We determine the biaxial strain in the (001) plane at which the density of Sc2GeTe2Se2 (I-4m2) reaches 5.44 g/cm³ to within 0.02 g/cm³, using r2SCAN calculations in VASP. No settings other than -3.6, -2.4, -1.2 and 0 % were included in the calculations.

An initial run at 0 % yields 5.21 g/cm³. The present value is too low. Because stretching a crystal usually lowers its density, the appropriate next setting is -1.2 %, and this yields 5.32 g/cm³. A linear estimate from the two latest runs gives approximately -2.5 %. Running at the nearest available setting, -2.4 %, yields 5.43 g/cm³. As this matches 5.44 g/cm³ within the tolerance, the procedure is complete after three runs.